A screen of crystals of space group P-3m1 for a chosen band gap

We search 16 crystals of space group P-3m1 for a band gap of 4.69 eV, within 0.20 eV, and calculate the band gap for one candidate at a time with HSE03 in VASP. The calculations use crystal structures that we relax beforehand with PBEsol.

We already know the mean atomic mass of all candidates, as the following table shows.

| candidate | mean atomic mass (u) |
|---|---|
| Li2MnF6 | 20 |
| Gd2SO2 | 76 |
| Pb3SeS2 | 127 |
| AlGa2N3 | 35 |
| K3NaS2O8 | 24 |
| CrAgTe2 | 104 |
| NaCrS2 | 35 |
| Y2AlN3 | 41 |
| CrAuTe2 | 126 |
| CaMg2Bi2 | 101 |
| Mg2CdBi2 | 116 |
| CrCuTe2 | 93 |
| TiTl2F6 | 63 |
| AlGaCu2O4 | 36 |
| Mg3SO2 | 23 |
| AlIn2N3 | 50 |

Earlier results for crystals of space group P-3m1 show that those with a higher mean atomic mass mostly have a smaller band gap. I use this to guide the choice.

Our first calculation treats CrAgTe2 and gives a band gap of 0.00 eV. The value falls short of the target. We therefore try Li2MnF6, which has a lower mean atomic mass of 20 u, and obtain 4.62 eV. This matches 4.69 eV within the tolerance, so the search ends here after two runs.